Target mean nearest-neighbour distance among crystals that contain zirconium

Target: a mean nearest-neighbour distance of 2.21 Å, within 0.04 Å, among 14 crystals that contain zirconium. Each candidate is calculated in turn with PET-MAD-S 1.6 in UPET.

Known values of the mean atomic mass for the candidates:

| candidate | mean atomic mass (u) |
|---|---|
| Li2MgZrO4 (I-4m2) | 24.2 |
| Sc5ZrVTe2 (Amm2) | 69.1 |
| ZrTiPt2Si4 (Pm) | 80.2 |
| ZrHfTi2O8 (Cm) | 41.1 |
| ZrGeO4 (I4_1/a) | 38.0 |
| ZrZn3 (P6_3/mmc) | 71.8 |
| ZrHf5C5N (Cm) | 88.1 |
| ZrNb3Si4 (Pm) | 60.3 |
| Ba3ZrTi2O9 (Amm2) | 49.5 |
| ZrHf3O8 (I-42m) | 62.9 |
| ZrOs (CsCl type) | 140.7 |
| Zr2GaSb3 (P-4m2) | 102.9 |
| ZrTiGe (Cmcm) | 70.6 |
| ZrTeO (P-4m2) | 78.3 |

For crystals that contain zirconium, earlier results show mean atomic masses and mean nearest-neighbour distances rising together in most cases, and the choice of candidates follows this. ZrTiPt2Si4 comes first and gives 2.55 Å. The result is too high. Next is Ba3ZrTi2O9, whose mean atomic mass is lower (49.5 u), giving 2.13 Å. A linear estimate from the last two results gives a mean atomic mass of about 55.3 u. The closest remaining candidate, ZrNb3Si4 at 60.3 u, yields 2.51 Å. Search outcome: none found. The rule guiding the search, together with the values obtained so far, points to a mean atomic mass from 49.5 u to 60.3 u. None of the remaining candidates lies in this interval. The nearest value, 2.13 Å, was obtained for Ba3ZrTi2O9.